We want an in-plane stress of −22.42 GPa for WSi2 (I4/mmm), within 2.00 GPa. The setting to change is the biaxial strain in the (110) plane. All runs are r2SCAN calculations in the unnamed plane-wave code. We can only run the calculation at -3, -1.5, +1.5 and +3 %. No other settings are available.

The first setting is −1.5 %. It gives −10.01 GPa.
So far the result is too high. Because more stretching needs more tensile stress, the next setting is −3 %. It gives −21.82 GPa.
This is close enough to −22.42 GPa. The search ends after two runs.